Among 10 crystals that contain silver, the task is to find a crystal whose Debye temperature is 391.04 K to within 10.00 K. The Debye temperature is calculated with PET-MAD-S 1.6, in UPET, candidate by candidate.

The volume per atom of each candidate, from earlier calculations, is listed below.

```
candidate     structure  volume per atom (Å³)
AgPt             P4/mmm                  16.2
AlAgW2O8           C2/c                  11.2
InCuAgSn             Pm                  20.2
ZrAlAg             Imma                  18.0
AgS         zinc blende                  22.5
Sr2Ag2PbAs        P-6m2                  27.6
TlAgSe2           I-42d                  29.1
NaAgBr2          P4/mmm                  25.1
YMgAg             P-62m                  23.3
Rb2AgSbI6        P4/mmm                  43.5
```

For crystals that contain silver, earlier data link a larger volume per atom to a lower Debye temperature in most cases, and this steers the selection. The first candidate is InCuAgSn, with a Debye temperature of 149.52 K. Below target. Next is AgPt, whose volume per atom is smaller, at 16.2 Å³. It returns 204.79 K. That is too low. The next candidate has a smaller volume per atom: AlAgW2O8 (11.2 Å³), which gives 396.40 K. The result is close enough to the target, and the search among crystals stops here.